We looked for the biaxial strain in the (001) plane at which SiC (I-4m2) has a density of 3.049 g/cm³, to within 0.007 g/cm³, using PET-OMAD-S in UPET. Runs were only possible at -2, -1, 0, +1 and +2 %.

At 0 %, the first calculation gave 3.118 g/cm³.

Because stretching a crystal usually lowers its density and the last result was too high, the next setting followed directly: +1 %. Its run gave 3.082 g/cm³.

Drawing a straight line through the last two results put the target near +1.9 %. The closest setting we could use was +2 %. It gave 3.050 g/cm³.

It lay within the tolerance, and the search stopped there.